What biaxial strain in the (0001) plane brings the in-plane stress of SiC (P6_3mc) to −3.929 GPa, within 0.900 GPa? This was settled by calculations with PBE, using VASP. The settings at which runs are possible are limited to -1.5, -0.75, +0.75 and +1.5 %.

A value of 4.221 GPa was obtained from the first run, at +0.75 %. So far the value is too high. The next setting, −1.5 %, was picked on the side indicated by the fact that more stretching needs more tensile stress, and it gave −9.288 GPa. By a linear estimate through the last two runs, about −0.61 % would be needed. At −0.75 %, the nearest setting available, −4.501 GPa was obtained. This agrees with the target of −3.929 GPa within the tolerance. In total, three runs were made.